Calculations with PBEsol in Quantum ESPRESSO determine which strain along [0001] under uniaxial stress brings the density of In6SbAs5 (P3m1) to 5.64 g/cm³, within 0.01 g/cm³. The available settings are restricted to -3, -2, -1 and 0 %.

Run 1 is made at 0 %. Result: 5.61 g/cm³. -1 % is chosen next because the value so far is too low and stretching a crystal usually lowers its density. It gives 5.64 g/cm³. With this result inside the tolerance of the target, the search is complete.